Locating a crystal of a given effective electron mass among crystals that contain sulfur

We ask which of 9 crystals that contain sulfur has an effective electron mass of 0.55 mₑ, within 0.02 mₑ, and calculate the effective electron mass one candidate at a time with LDA in VASP. The table below lists the minimum direct gap of every candidate from earlier calculations.

| candidate | structure | minimum direct gap (eV) |
|---|---|---|
| AuBS2 | I-42d | 1.715 |
| Zn3BeCd4S8 | Pm | 1.505 |
| Y2CdS4 | spinel | 0.858 |
| Ga4In4Se7S | P3m1 | 0.386 |
| MoS2 | R3m | 1.834 |
| Mg4TeSe2S | Amm2 | 1.629 |
| Cs2Cd2Sb2SeS5 | Cm | 1.261 |
| Ga2Cu2Se3S | C2 | 0.386 |
| Ga3InSe3S | P3m1 | 0.772 |

Among crystals that contain sulfur, a larger minimum direct gap mostly goes with a larger effective electron mass, according to earlier results. The search uses this to pick the next candidate.

We begin with Ga2Cu2Se3S, which gives 0.06 mₑ. Too low. The next candidate, MoS2, has a larger minimum direct gap (1.834 eV) and yields 0.58 mₑ. A linear estimate from the last two results suggests a minimum direct gap of about 1.750 eV. Among those left, AuBS2 is nearest, at 1.715 eV. Its result is 0.24 mₑ. The screening stops at this point. For the target of 0.55 mₑ, the results so far and the guiding rule call for a minimum direct gap between 1.715 eV and 1.834 eV. None of the candidates still untried lies in that interval. Of the crystals computed, MoS2 comes closest, with 0.58 mₑ.